# The band gap of Ga3AlN4 (Pm) as a function of pressure: locating a target value

At what pressure does the band gap of Ga3AlN4 (Pm) reach 2.99 eV, to within 0.03 eV? We answer this with PBEsol calculations in VASP 6.6.1. Since calculations could be done at 0, 5, 10, 15 and 20 GPa only, the question must be answered among these values.

The first run, at 5 GPa, gives 2.55 eV. Too low so far. Since one run alone does not show which way to go, a second one follows at 15 GPa, yielding 2.85 eV. From a straight line through the two latest points, the target should lie at roughly 19.7 GPa. A run at 20 GPa, the nearest setting to this, yields 2.98 eV. We have thus reached 2.99 eV within the tolerance, and the search finishes here.

For reference, the table below gathers all the runs, in the order in which they were made.

\begin{tabular}{lr}
\hline
pressure (GPa) & band gap (eV) \\
\hline
5 & 2.55 \\
15 & 2.85 \\
20 & 2.98 \\
\hline
\end{tabular}